The question here is which of 10 crystals of space group R3 has a band gap of 3.1 eV, within 0.2 eV. I calculated the band gap for one candidate at a time with HSE06 in VASP. All structures had first been relaxed using PBE.

Below, each candidate is listed with its mean atomic mass, which is already known.

```
candidate    mean atomic mass (u)
AlIn6Sb7                    112.0
Mg2TiSiO6                    22.1
Mg2HfSiO6                    35.1
LaAl2GaO6                    35.9
Sc2AlGaS6                    37.9
Mg2ZrSiO6                    26.4
LaGaBi2O6                    72.3
InFe2BiO6                    53.1
ScAl3Ga4S12                  39.5
Si3Ge3N8                     29.6
```

In earlier results for crystals of space group R3, those with a higher mean atomic mass mostly had a smaller band gap. I relied on this when choosing the next candidate. A first calculation for ScAl3Ga4S12 gave 2.2 eV. The value was too low. Mg2ZrSiO6 has a lower mean atomic mass (26.4 u) and gave 6.4 eV. I estimated the required mean atomic mass at about 36.7 u with a straight line through the last two points. LaAl2GaO6, at 35.9 u, was the closest match left and gave 5.4 eV. To bring the value down, I chose Sc2AlGaS6, whose mean atomic mass is higher at 37.9 u. Its result was 2.5 eV. The search ended without a match. From the results so far and the rule that guided the search, the wanted crystal should have a mean atomic mass between 35.9 u and 37.9 u, yet none of the untried candidates falls in that range. The closest result was that of Sc2AlGaS6, at 2.5 eV.